The aim here is to find, among 12 crystals of space group P-3m1, one with a bulk modulus of 117.26 GPa to within 5.00 GPa. Each candidate gets its own WC calculation in SIESTA, one after the other.

Earlier calculations already give the formation energy of each candidate, listed below.

```
candidate   formation energy (eV/atom)
CsLi3S2                          -1.07
GeSn                              0.12
HgPb2Te3                         -0.29
Mg3SO2                           -2.20
Sr3ZrTi2O9                       -3.44
Mg3SeO2                          -2.02
YIn2N3                           -0.71
CuPtSn2                          -0.27
Sn3Te2S                          -0.38
KTiS2                            -1.57
CdPb2Te3                         -0.35
ScInCu2O4                        -1.85
```

We lean on earlier results for crystals of space group P-3m1, in which a higher formation energy mostly goes together with a lower bulk modulus.

We began with Sr3ZrTi2O9, whose bulk modulus comes out at 177.74 GPa. That is too high, so we moved to a crystal with a higher formation energy: Mg3SO2, at -2.20 eV/atom. It gives 115.66 GPa. This crystal meets the target of 117.26 GPa, which completes the search.